Which of 10 crystals of space group P2/m that contain tellurium comes to a Young's modulus of 53 GPa, within 1 GPa, is found by calculating the candidates one after another with PBEsol in the unnamed code.

For each of the candidates, the formation energy is known from previous calculations:

```
candidate,formation energy (eV/atom)
Sn4Te2SeS,-0.3618
ZrTaTe2Se2,-0.8160
Li2YSbTe2Se2,-0.9804
Pb4Te2SeS,-0.4483
Ge4Te2SeS,-0.1543
ZrWTe2Se2,-0.5582
Zn4Te2SeS,-0.2863
Li2YSbTe4,-0.8718
Cd4Te2SeS,-0.3564
ZrNbTe2Se2,-0.8431
```

For crystals of space group P2/m that contain tellurium, earlier results suggest a useful rule: where the formation energy is higher, the Young's modulus is mostly higher too. This helps decide which candidate to try.

We start with ZrTaTe2Se2. Its Young's modulus is 55 GPa.

Too high, so we move to a lower formation energy. The choice is ZrNbTe2Se2, whose formation energy is -0.8431 eV/atom, and its result is 58 GPa.

The rule of thumb does not hold for ZrNbTe2Se2, whose result moved away from the target. Other things besides the formation energy matter, so the search continues. To bring the value down toward the target, we take Li2YSbTe4, with a lower formation energy of -0.8718 eV/atom. Its result is 53 GPa.

The target of 53 GPa has now been reached closely enough, and this crystal ends the search after three runs.